## Reaching a chosen strain normal to the plane in TiSi (Cmmm) by adjusting biaxial strain in the (010) plane

Our aim is to tune the biaxial strain in the (010) plane until the strain normal to the plane of TiSi (Cmmm) equals 0.630 % within 0.100 %, with every step computed using PBEsol in Quantum ESPRESSO. In answering it, we can draw only on calculations at -1, -0.5, +0.5 and +1 %, the settings at which runs are possible.

A first calculation at −1 % returns 1.423 %.
The result up to this point is too high. It is known that a crystal that is stretched in a plane usually gets thinner across it, so the setting has to be shifted accordingly, and with −0.5 % the calculation gives 0.651 %.
This lies within the tolerance of the target, so the search ends here.